Finding a crystal with a chosen formation energy among crystals of space group I-43d

Which of 9 crystals of space group I-43d has a formation energy of 0.4109 eV/atom, within 0.0600 eV/atom? To find out, I calculated the formation energy for one candidate at a time. I used PBE in CP2K. The next table shows one value per candidate. It is the mean nearest-neighbour distance, taken from earlier calculations.

\begin{tabular}{lr}
\hline
candidate & mean nearest-neighbour distance (Å) \\
\hline
Si3As4 & 2.4286 \\
Si3Sb4 & 2.6619 \\
Sr4Sn3 & 3.4330 \\
Sr4P3 & 3.0706 \\
Sn3N4 & 2.0959 \\
Sr4Bi3 & 3.4445 \\
Sr4Pb3 & 3.4867 \\
Si3P4 & 2.2823 \\
Sr4As3 & 3.1587 \\
\hline
\end{tabular}

We use a trend to guide the search. For crystals of space group I-43d, earlier results link a larger mean nearest-neighbour distance to a lower formation energy in most cases.

1. The first candidate is Si3P4. Its formation energy comes out as 0.0441 eV/atom.
2. This is too low. The next choice is Sn3N4, which has a smaller mean nearest-neighbour distance of 2.0959 Å. Its result is 0.4500 eV/atom.

This crystal meets the target. No further candidates need to be checked.